Runs with PBE in VASP 6.6.1 were used to locate the biaxial strain in the (001) plane at which the strain normal to the plane of HfWO4 (Cmmm) equals 1.33 % to within 0.30 %. Calculations can only be done at -2.4, -1.2, +1.2 and +2.4 %.

The first run is at +1.2 % and gives −1.32 %. So far the value is too low. The next setting follows from the fact that a crystal that is stretched in a plane usually gets thinner across it, which points to −1.2 %. Its result is 1.40 %. That result is within the tolerance of the target, which ends the search. Between the calculated points, 1.33 % would be hit at about −1.14 %.